### The mean nearest-neighbour distance of GaN (wurtzite) as a function of pressure

For GaN (wurtzite), which pressure brings the mean nearest-neighbour distance to 1.9415 Å, give or take 0.0020 Å? We find out by running Stillinger-Weber in LAMMPS. Only the settings 0, 4, 8 and 12 GPa can actually be computed here.

A first run at 0 GPa comes out at 1.9538 Å. We are too high at the moment. Recall that pressure usually brings the atoms closer together. Following that, we try 4 GPa next, which gives 1.9415 Å. That is within the tolerance, so the search ends here after two runs.